Which of the crystals of space group Cmmm that contain oxygen has the transverse speed of sound we want

We're looking through 12 crystals of space group Cmmm that contain oxygen for a transverse speed of sound of 3.938 km/s, with a tolerance of 0.040 km/s. The transverse speed of sound of each candidate is calculated with PET-OMat-S in UPET 0.3.1 as we go. From earlier calculations we already know the mean nearest-neighbour distance of each candidate:

| candidate | mean nearest-neighbour distance (Å) |
|---|---|
| Nb3MoO8 | 2.0512 |
| Hf3VO8 | 2.1458 |
| MnSiO4 | 1.8197 |
| NbFeO4 | 2.0127 |
| VMnO4 | 1.9341 |
| NbRuO4 | 2.0225 |
| HfNbO4 | 2.0795 |
| TaV4RuO12 | 1.9516 |
| ZrGeO4 | 1.9628 |
| La3Al2FeO9 | 2.0576 |
| Ta3WO8 | 2.0348 |
| SrCo2O3 | 2.0191 |

Going by earlier results for crystals of space group Cmmm that contain oxygen, those whose mean nearest-neighbour distance is larger mostly have a transverse speed of sound that is lower. That steers the next pick.

The first candidate is HfNbO4, and it gives 3.327 km/s. The result lies below the target. The next candidate therefore has a smaller mean nearest-neighbour distance, namely NbFeO4 at 2.0127 Å, and gives 3.927 km/s. This is the crystal that meets 3.938 km/s, and we stop.